We want the biaxial strain in the (0001) plane at which the maximum zone-centre phonon frequency without LO shift of ScGaN2 (R-3m) comes to 632.46 cm⁻¹, give or take 1.00 cm⁻¹, and we are finding it with PBEsol in the unnamed plane-wave code. The available settings are -1, -0.5, 0, +0.5 and +1 %, and nothing in between can be run.

The first run, at 0 %, gives 638.86 cm⁻¹. That is too high, and one run doesn't tell us which way to go, so we tried +0.5 % next. It gives 632.40 cm⁻¹. We are now within the tolerance of the target, so no further runs are needed. In total the search took two runs.